Identifying a crystal with a specified density among crystals with the cubic perovskite structure that contain selenium

Which of 12 crystals with the cubic perovskite structure that contain selenium has a density of 6.3 g/cm³, to within 0.1 g/cm³? To answer this, candidates are calculated one after another with PBE, using VASP. Each candidate's mean atomic mass, known beforehand, is given in the following table.

```
candidate  mean atomic mass (u)
TiInSe3                    79.9
VAuSe3                     97.0
MgReSe3                    89.5
InWSe3                    107.1
MnCrSe3                    68.8
ScSnSe3                    80.1
VSeS3                      45.2
CsRuSe3                    94.2
BaCaSe3                    82.9
PtSnSe3                   110.1
GaPtSe3                   100.3
MgSiSe3                    57.9
```

Among crystals with the cubic perovskite structure that contain selenium, earlier results indicate that a higher mean atomic mass mostly goes with a higher density. The selection of candidates is guided accordingly.

The search started from ScSnSe3, for which the calculated density is 4.8 g/cm³.

Because the result is too low, a candidate with a higher mean atomic mass followed, namely InWSe3 with 107.1 u. The calculated value is 7.1 g/cm³.

A straight line through the last two results places the target at a mean atomic mass of about 97.7 u. Of the remaining candidates, VAuSe3 comes nearest, at 97.0 u, and it gave 6.3 g/cm³.

The result matches the target of 6.3 g/cm³, so this is the crystal that was looked for.